**Choosing the share of Al replaced by Ga for a target band gap in LiAlO2 (P3m1)**

For LiAlO2 (P3m1), we search for the share of Al replaced by Ga that gives a band gap of 2.02 eV, with a tolerance of 0.06 eV. The calculations use PBE in ABINIT. Runs can only be done at the following settings: 0, 33.3, 66.7 and 100 %.

Starting at 100 %, we obtain 0.83 eV.

The first run, at the outermost setting, gave a value that is too low. With that, the search can only move in one direction. Next comes 33.3 %, with a result of 1.40 eV.

Still short of the target, though moving the right way. At 0 %, further along, the result is 1.99 eV.

The run at 0 % gives 1.99 eV, which is within tolerance. The search took three runs.

For reference, here are all of the runs in the order they were carried out.

| share replaced (%) | band gap (eV) |
|---|---|
| 100 | 0.83 |
| 33.3 | 1.40 |
| 0 | 1.99 |